This workflow searches 12 crystals that contain indium for a minimum optical phonon frequency of 20.9 cm⁻¹, accepting results within 5.0 cm⁻¹. Each candidate is calculated in turn with PET-OMAD-S in UPET. Values of bulk modulus from earlier calculations are available for all candidates:

```
candidate    structure  bulk modulus (GPa)
ScInN2        I4_1/amd                 179
Al2In2Sb3As       Pmm2                  49
In7Sb5As2          R3m                  43
In2AsP            P3m1                  59
Sc5In2N7          C2/m                 191
Sc3InC           Pm-3m                  99
In2O3             R-3c                 160
AlIn2SbAs2       I-4m2                  51
GaInBi2           P3m1                  36
InCuTe2           C2/m                  62
Al8In2Sb5P5         Cm                  61
Ga2In2Sb3P         R3m                  47
```

Among crystals that contain indium, a higher bulk modulus has mostly gone with a higher minimum optical phonon frequency in earlier results. The search uses this to decide which candidate to try.

First, In2O3 is calculated, giving 121.0 cm⁻¹. Too high. The next choice is In7Sb5As2, whose bulk modulus of 43 GPa is lower, and it yields 20.5 cm⁻¹. The value is close enough to 20.9 cm⁻¹, so this is the crystal required.